# Screening crystals that contain tantalum for a given density

Which of these 9 crystals that contain tantalum comes to a density of 10.98 g/cm³, within 0.20 g/cm³? Each is calculated in turn with PBE using VASP. Below, the mean atomic mass is listed for each candidate. These values are already known.

\begin{tabular}{lrr}
\hline
candidate & structure & mean atomic mass (u) \\
\hline
TaOF & P4/nmm & 71.98 \\
Ta2PbO3 & Amm2 & 102.85 \\
TaSi2 & I4\_1/amd & 79.04 \\
Zr2Ta3O2 & P-3m1 & 108.19 \\
Hf2TaN2 & P4/mmm & 113.19 \\
Y2TaN3 & P6/mmm & 66.80 \\
Ta2H5 & P4/mmm & 52.42 \\
TaPtGe4 & P6/mmm & 111.09 \\
TaAs & I4\_1md & 127.94 \\
\hline
\end{tabular}

The choice of candidate follows a pattern seen earlier for crystals that contain tantalum. Where the mean atomic mass is higher, the density is mostly higher as well. We begin with TaAs. Its density comes out as 12.04 g/cm³. This is too high, so a crystal with a lower mean atomic mass is next: Hf2TaN2, with 113.19 u. It gives 12.98 g/cm³. For Hf2TaN2 the value went the wrong way, although the rule of thumb suggested otherwise. The mean atomic mass alone does not decide the outcome. To lower the result, we choose TaSi2, whose mean atomic mass of 79.04 u is lower. The calculation gives 8.12 g/cm³. The last two results, joined by a straight line, reach the target at a mean atomic mass of about 99.14 u. Next comes Ta2PbO3, the closest left at 102.85 u, which gives 11.08 g/cm³. This crystal is therefore the one sought, and the search ends after four runs.